### Selection of a crystal from films with (11-20) faces by its surface energy

Sought: a crystal among 11 films with (11-20) faces whose surface energy is 0.812 J/m², within 0.090 J/m². The surface energy is obtained with SevenNet-l3i5 in SevenNet 0.13.0, for one candidate at a time.

The following table lists the candidates together with their mean nearest-neighbour distance, taken from earlier calculations.

```
candidate        crystal structure   film  mean nearest-neighbour distance (Å)
CdO(11-20)                wurtzite  3.6 Å                                2.127
TiTaCN(11-20)                  R3m  4.6 Å                                2.068
GeSn2C(11-20)                 P3m1  5.9 Å                                2.211
ZnHgSeS(11-20)                P3m1  4.0 Å                                2.388
GeSnTeSe(11-20)                R3m  4.2 Å                                2.694
BaHgO2(11-20)                 R-3m  6.3 Å                                2.143
TaNbCN(11-20)                  R3m  4.7 Å                                2.107
Hf3N2(11-20)                  R-3m  6.4 Å                                2.128
Ga4InSb5(11-20)                R3m  8.9 Å                                2.676
Mg3Te2S(11-20)                P3m1  8.7 Å                                2.585
SiC3(11-20)                    R3m  5.7 Å                                1.529
```

A trend known from earlier results for films with (11-20) faces was used: a larger mean nearest-neighbour distance mostly goes with a lower surface energy.

BaHgO2(11-20) is calculated first. A surface energy of 0.359 J/m² is obtained.

A crystal with a smaller mean nearest-neighbour distance is required, as the last value is too low. TiTaCN(11-20), whose mean nearest-neighbour distance is 2.068 Å, yields 2.870 J/m².

The straight line through the two latest results indicates a mean nearest-neighbour distance of about 2.129 Å. Among those left, Hf3N2(11-20), at 2.128 Å, is nearest. It yields 1.621 J/m².

Outcome of the search: no match found. The interval from 2.128 Å to 2.143 Å in mean nearest-neighbour distance was pointed to by the data and by the selection rule, and no untried candidate is located there. The closest value, 0.359 J/m², belongs to BaHgO2(11-20).